**A crystal with a given elastic constant C12 among crystals of space group P-6m2**

Which of 11 crystals of space group P-6m2 has an elastic constant C12 of 150.9 GPa, within 5.0 GPa? The elastic constant C12 is calculated with MACE-MPA-0 in MACE, one candidate at a time. Volume per atom for each candidate, from earlier calculations:

| candidate | volume per atom (Å³) |
|---|---|
| InSb2P3 | 27.603 |
| Nb6AlSiC4 | 13.364 |
| InAgBi2 | 29.503 |
| Zr4GaIn | 21.245 |
| CaMg4Mn | 24.940 |
| Co2CuRu | 12.068 |
| ZrTa6SiC4 | 13.525 |
| La2Be3As4 | 24.465 |
| Sc2Se2S | 25.451 |
| Ca4As2Se | 36.567 |
| TiCo6Mo | 11.645 |

Guide: for crystals of space group P-6m2, earlier results show a lower elastic constant C12 mostly where the volume per atom is larger. First: InAgBi2, giving 40.1 GPa. The result is too low. Nb6AlSiC4, with the smaller volume per atom of 13.364 Å³, follows and gives 149.6 GPa. So this crystal is the one sought.